We search 12 films with (11-20) faces for an ionisation energy of 5.9 eV, within 0.1 eV, using PBEsol calculations in GPAW with local orbitals, one candidate after another. The crystal structures were relaxed beforehand with r2SCAN, a different method from the one used for these values. Earlier calculations give the band gap of each candidate, listed in the table below.

\begin{tabular}{lrrr}
\hline
candidate & crystal structure & film & band gap (eV) \\
\hline
GeSn2Te2Se(11-20) & P3m1 & 8.5 Å & 0.8 \\
Li2HCl(11-20) & R-3m & 8.3 Å & 3.5 \\
ZnHgTeSe(11-20) & P3m1 & 8.6 Å & 1.1 \\
Zn2BeS3(11-20) & P3m1 & 5.5 Å & 2.6 \\
Pb3Se2S(11-20) & P-3m1 & 8.5 Å & 1.1 \\
SrGaSiH(11-20) & P3m1 & 8.3 Å & 0.5 \\
MgHgSe2(11-20) & R3m & 8.6 Å & 1.4 \\
CdS(11-20) & wurtzite & 10.3 Å & 1.7 \\
Si2GeSnC2(11-20) & P3m1 & 3.5 Å & 0.9 \\
YTeCl(11-20) & P6\_3mc & 4.2 Å & 1.8 \\
SiGeSn2(11-20) & P3m1 & 8.4 Å, H-capped & 1.0 \\
SiGe(11-20) & wurtzite & 7.8 Å, H-capped & 1.7 \\
\hline
\end{tabular}

In earlier results for films with (11-20) faces, crystals with a larger band gap mostly show a higher ionisation energy. That is the rule used here to select candidates.

1. The search begins with ZnHgTeSe(11-20), whose ionisation energy is 5.5 eV.
2. That is too low, so the next candidate should have a larger band gap: CdS(11-20), with 1.7 eV. It gives 6.1 eV.
3. From a linear estimate based on the last two results, the target lies near a band gap of 1.5 eV. We take MgHgSe2(11-20) (1.4 eV) and get 5.8 eV.

The search among the candidates therefore ends with this crystal, whose result lies within the tolerance.